At which share of O replaced by N does CuO (P4_2/mmc) have a density of states near the Fermi level of 0.551 states/eV per atom, within 0.006 states/eV per atom? This is determined with PBE calculations in VASP. Runs are possible only at 0, 6.25, 12.5 and 25 %.

At 25 %, the result is 0.459 states/eV per atom. The opening run at the end of the available range fell short of the target. With one side excluded, 6.25 % is tried next. It gives 0.552 states/eV per atom. With this result inside the tolerance, the search ends. It took two runs.